Our question concerns Ba3ZrSn2O9 (P4/mmm): for which biaxial strain in the (001) plane is its mean nearest-neighbour distance equal to 2.276 Å, within a tolerance of 0.001 Å? We answer it by calculation, using SevenNet with SevenNet-0. The calculations can be carried out only at the following settings: -1.2, 0, +1.2 and +2.4 %.

At 0 %, the calculated value is 2.269 Å. The current value is too low. From physics we expect the following: stretching a crystal usually moves its atoms apart. Following this, we continue with +1.2 % and obtain 2.276 Å. The value agrees with the target of 2.276 Å within the tolerance, which concludes the search after two runs.